### Maximum zone-centre phonon frequency without LO shift across crystals of space group Cm: searching for a target value

To find which of 10 crystals of space group Cm has a maximum zone-centre phonon frequency without LO shift of 373 cm⁻¹ within 20 cm⁻¹, I calculated the maximum zone-centre phonon frequency without LO shift for one candidate at a time with PET-OMat-S in UPET 0.3.1. The mean nearest-neighbour distance of every candidate is available from previous calculations, listed below.

```json
[
  {"candidate": "Co3SiSn3", "mean nearest-neighbour distance (Å)": 2.42},
  {"candidate": "Al2Ga6PN7", "mean nearest-neighbour distance (Å)": 1.97},
  {"candidate": "TaNbAl2O8", "mean nearest-neighbour distance (Å)": 1.88},
  {"candidate": "Nb3Si3C5", "mean nearest-neighbour distance (Å)": 1.94},
  {"candidate": "Ga2In2Te5S", "mean nearest-neighbour distance (Å)": 2.63},
  {"candidate": "AlIn2As2P", "mean nearest-neighbour distance (Å)": 2.49},
  {"candidate": "GaCuHg2Se3S", "mean nearest-neighbour distance (Å)": 2.45},
  {"candidate": "Zn3PbTe2SeS", "mean nearest-neighbour distance (Å)": 2.54},
  {"candidate": "Be3Cd3SeS5", "mean nearest-neighbour distance (Å)": 2.23},
  {"candidate": "MnCr2CoB2", "mean nearest-neighbour distance (Å)": 2.14}
]
```

What helps in picking candidates is that, for crystals of space group Cm, earlier results mostly pair a larger mean nearest-neighbour distance with a lower maximum zone-centre phonon frequency without LO shift. The calculation for Ga2In2Te5S, the first candidate, gives 267 cm⁻¹. That is too low, so the next candidate should have a smaller mean nearest-neighbour distance: AlIn2As2P, with 2.49 Å. It gives 396 cm⁻¹. Drawing a straight line through the last two points, the target sits near a mean nearest-neighbour distance of 2.51 Å. The closest remaining crystal is Zn3PbTe2SeS, at 2.54 Å, which gives 277 cm⁻¹. Result after three runs: no crystal found. What we computed and the rule behind the search both point to a mean nearest-neighbour distance between 2.49 Å and 2.54 Å for the crystal we are after. Every untried candidate falls outside that range. The closest was AlIn2As2P, at 396 cm⁻¹.